Finding the biaxial strain in the (001) plane that gives GaInAs2 (P-4m2) a desired strain normal to the plane

Using SevenNet with SevenNet-l3i5, we looked for the biaxial strain in the (001) plane at which GaInAs2 (P-4m2) attains a strain normal to the plane of 1.41 %, accepting results within 0.10 %. Runs are available at -1.5, -0.75, +0.75 and +1.5 % and at no other settings.

The first run, at +1.5 %, gives -1.48 %. The value so far is too low. Since a crystal that is stretched in a plane usually gets thinner across it, the next run moved to -0.75 %, which gave 0.74 %. A straight line through the last two runs reaches the target at about -1.43 %. The nearest available setting is -1.5 %, which gives 1.47 %. This meets the target of 1.41 % within the tolerance, which concludes the search.